This search goes through 14 crystals of space group I4/mmm to find a density of 8.308 g/cm³ within 0.200 g/cm³. The calculations use MS2 in VASP 6.6.1, one candidate at a time.

The candidates and their known mean atomic masses are listed below.

| candidate | mean atomic mass (u) |
|---|---|
| WAs2 | 111 |
| Rb2CdCl4 | 61 |
| WSi2 | 80 |
| P2SeO2 | 35 |
| K2SrSb2O7 | 43 |
| Bi2SeO2 | 106 |
| SrPd2Ge2 | 89 |
| AlAu2 | 140 |
| SrPd2Sb2 | 109 |
| Cu | 64 |
| Sb2SeO2 | 71 |
| Al2CoCu | 44 |
| NbGe2 | 79 |
| As2SeO2 | 52 |

We rely on a trend found in earlier results for crystals of space group I4/mmm. A higher mean atomic mass there mostly comes with a higher density. This trend informs which candidate to try. Starting with K2SrSb2O7, the result is 5.037 g/cm³. Since the value is too low, NbGe2 is taken next for its higher mean atomic mass of 79 u. The result is 8.315 g/cm³. The result agrees with the target of 8.308 g/cm³ within the tolerance. This crystal is the one looked for.